# SiGe (P-6m2): electron affinity as a function of thickness of a hydrogen-capped film with (11-20) faces

The question addressed was at what thickness of a hydrogen-capped film with (11-20) faces the electron affinity of SiGe (P-6m2) would be 3.02 eV, with a tolerance of 0.02 eV. It was answered by a series of r2SCAN calculations in the unnamed plane-wave code. Only the settings 5.9, 7.8, 9.8 and 11.7 Å were accessible to the calculations.

The first run, at 11.7 Å, gave 3.33 eV. Because the opening run sat at an extreme of the range and its result exceeded the target, the search continued from the one side left open. Setting 7.8 Å was tried next and yielded 3.16 eV. The direction of the last step was correct, but the target had not yet been reached. A run at 5.9 Å gave 3.02 eV. This value satisfied the tolerance set for the target, and the search finished after three runs in total.